**Locating a target minimum direct gap for ZnTe (zinc blende) by scanning the thickness of a film with (110) faces**

The target is a minimum direct gap of 1.527 eV (within 0.050 eV) for ZnTe (zinc blende). Calculations with PBE in VASP 6.6.1 locate the required thickness of a film with (110) faces. Within this study, simulations are restricted to 4.4, 8.7, 13.1 and 17.5 Å.

The first run, at 8.7 Å, gives 1.739 eV. The value exceeds the target. Since a single run gives no direction, we try 4.4 Å next, obtaining 2.340 eV. Reversing direction, we run at 17.5 Å and obtain 1.418 eV. The target lies between the results at 8.7 Å and 17.5 Å, so 13.1 Å is next. It gives 1.531 eV. After four runs, 13.1 Å is found to give 1.531 eV, which meets the target of 1.527 eV.